Using bond-order in LAMMPS, I looked for the biaxial strain in the (010) plane at which the in-plane stress of Cd3Te2Se (Imm2) equals -0.537 GPa to within 0.100 GPa. I could only run the calculations at -1.5, -0.75, +0.75 and +1.5 %, so the answer has to come from those settings.

I began with +1.5 %, which gives 1.086 GPa. So far the value was too high. It is well established that more stretching needs more tensile stress, so the next setting to try was -0.75 %, and it gave -0.533 GPa. This falls within the tolerance, and I stopped there.